The question is simple: for which biaxial strain in the (001) plane does the mean nearest-neighbour distance of Si11Ge (Cm) come to 2.331 Å, within a margin of 0.001 Å? Calculations with Tersoff in LAMMPS supply the answer. The choice is limited, as the calculations can be carried out only at -2.4, -1.6, -0.8 and 0 %.

Starting at -0.8 %, we obtain 2.347 Å.

Because stretching a crystal usually moves its atoms apart, a value that is too high points towards -1.6 %. Running that setting yields 2.339 Å.

If the last two results are joined by a straight line, the target lies at about -2.40 %. The nearest setting available, -2.4 %, gives 2.331 Å.

The result is within the tolerance, so the search finishes after three runs.